Question: at which strain along [001] under uniaxial stress does the volume per atom of HgSnTeSe (Pmm2) reach 28.97 Å³, within 0.03 Å³? We answer this with r2SCAN calculations in VASP. Runs are only possible at -3, -2, -1 and 0 %.

At -3 %, the first calculation gives 28.65 Å³.

So far the result is too low. From physics, stretching a crystal usually gives it more volume. The next setting is chosen on the side this points to. -1 % gives 28.98 Å³.

This matches 28.97 Å³ within the tolerance. No further runs are needed.

An interpolation between runs places the exact value of 28.97 Å³ at about -1.06 %.